For Ti2Mo2SiC3 (P6_3/mmc), the task is to tune the biaxial strain in the (0001) plane until the volume per atom is 11.76 Å³, within 0.01 Å³. Each setting is calculated with SevenNet-0 in SevenNet. We can run the calculation at -2.4, -1.6, -0.8 and 0 %, but not at settings between these values.

The search begins at −0.8 %, with a result of 11.68 Å³. Our current value was too low. Physics helps here: stretching a crystal usually gives it more volume. That fixes the side of the next setting, 0 %, and the run there gave 11.76 Å³. The value is within the tolerance, and we stopped the search at this point, after two runs in total.